**Screening crystals that contain carbon for a chosen longitudinal speed of sound**

The aim was to find, among 12 crystals that contain carbon, one whose longitudinal speed of sound is 5.23 km/s to within 0.10 km/s. I used PET-MAD-S 1.6 in UPET and calculated one candidate at a time. Earlier calculations give the volume per atom of all candidates, as listed below.

```
candidate   structure  volume per atom (Å³)
In2CN          P4/mmm                  13.1
In2CS            R-3m                  16.8
ZrHf2C2N         I4mm                  12.4
Li3AgB4C4        P2/m                   8.4
Hf2VCN2          Immm                  11.0
CdGeCS           Pmm2                  17.9
Hf2MoCN2         P3m1                  11.4
TaNb2Si3C6       P3m1                  12.3
La3YC           Pm-3m                  30.3
Nb2MoCN2         P3m1                  10.8
Hf5C2N3          R-3m                  12.0
Si5GeSnC5          Pm                  12.7
```

For crystals that contain carbon, earlier results indicate that a larger volume per atom mostly goes with a smaller value of longitudinal speed of sound, and I chose the candidates with this in mind.

A first run for ZrHf2C2N gives 6.32 km/s. That is too high, so I turned next to a crystal with a larger volume per atom: In2CS, whose volume per atom is 16.8 Å³. It gives 5.18 km/s. I therefore take this crystal as the answer to the search, after two runs in total.